### Finding the biaxial strain in the (001) plane that gives Y2Sc5GaN8 (P4/mmm) a chosen strain normal to the plane

Using PBEsol in the unnamed plane-wave code, we look for the biaxial strain in the (001) plane that brings the strain normal to the plane of Y2Sc5GaN8 (P4/mmm) to -1.1 %, within 0.1 %. The set of allowed settings is limited to -2, -1, +1 and +2 %.

As a starting point, we take -2 %. The result is 1.2 %. To correct a value that is too high, we use the fact that a crystal that is stretched in a plane usually gets thinner across it. This leads to -1 %, and the run gives 0.6 %. From the last two runs, a linear estimate gives about +1.8 %. The run at +2 %, the nearest setting available, yields -1.1 %. This is within the tolerance, so the search ends after three runs.